How the pressure changes the volume per atom of Cr (bcc)

In this example we search for a value of the pressure. At that value, the volume per atom of Cr (bcc) should be 10.84 Å³, give or take 0.02 Å³. We use PBEsol in GPAW for every run. Keep in mind that only a few settings are available. They are 0, 3, 6 and 9 GPa.

Let us start with 0 GPa. The result is 11.16 Å³.

The current value is too high. Here the physics helps, since pressure lowers the volume per atom. The next setting is therefore 3 GPa. It gives 11.05 Å³.

Let us use a straight line through the last two results. It suggests about 8.7 GPa. The closest setting we can run is 9 GPa. The result there is 10.84 Å³.

We have hit the target within the tolerance. The search is over.

Let us gather all the runs in one place. The table below shows them in the order they were made.

```
pressure (GPa)  volume per atom (Å³)
0                              11.16
3                              11.05
9                              10.84
```